Finding a wanted band gap among crystals that contain lead

The search covers 11 crystals that contain lead for a band gap of 0.68 eV, within 0.08 eV. Each candidate is run separately with PBE in Quantum ESPRESSO 7.5.

Each candidate's formation energy, taken from earlier calculations:

| candidate | formation energy (eV/atom) |
|---|---|
| GePb2C (P3m1) | 0.9964 |
| BaPbSO5 (Cm) | -1.8883 |
| PdPb2 (I4/mcm) | -0.2019 |
| Cd3Sn2PbS6 (Pm) | -0.4785 |
| Pb2TeSe (P3m1) | -0.3794 |
| CdPb2S3 (P-3m1) | -0.5284 |
| Si5Ge6Pb (P3m1) | 0.1308 |
| Pb3TeSe2 (Immm) | -0.5032 |
| PbBi2Te4 (I-4m2) | -0.1630 |
| Cs2BaPbI6 (P4/mmm) | -1.4595 |
| Al13Co2Pb (Amm2) | 0.0835 |

For crystals that contain lead, earlier results suggest that the band gap is mostly smaller where the formation energy is higher, so the choice follows the formation energy.

1. First up is BaPbSO5, at 3.51 eV.
2. This is too high. The next candidate should have a higher formation energy. Si5Ge6Pb, at 0.1308 eV/atom, gives 0.00 eV.
3. A straight line through the two latest results reaches the target at a formation energy of about -0.2604 eV/atom. Next is PdPb2, the closest left at -0.2019 eV/atom, giving 0.00 eV.
4. The result is too low. Next comes CdPb2S3, whose formation energy is lower (-0.5284 eV/atom). It gives 0.69 eV.

This is the crystal that was wanted, and the search ends.